## Tuning the electron affinity of MoSe2 (single layer) by biaxial strain in its plane

The aim is the biaxial strain in its plane at which MoSe2 (single layer) has an electron affinity of 4.36 eV, within 0.02 eV. Runs with LDA in Quantum ESPRESSO 7.5 are used to find it. Geometries were taken from a prior relaxation with r2SCAN. Runs are available only at 0, +0.75, +1.5 and +2.25 %.

At +2.25 %, the first result is 4.51 eV. With the extreme setting, the first result was too high. The search therefore continued on the one remaining side with +0.75 %, which gave 4.30 eV. By a straight line through the two latest values, the target lies at about +1.18 %. At +1.5 %, the nearest setting, the result is 4.41 eV. No available setting meets the target of 4.36 eV. The results for the neighbouring settings +0.75 % and +1.5 % bracket it, but both lie outside the tolerance. +1.5 % comes closest, at 4.41 eV. A straight line between the two results crosses the target near +1.16 %.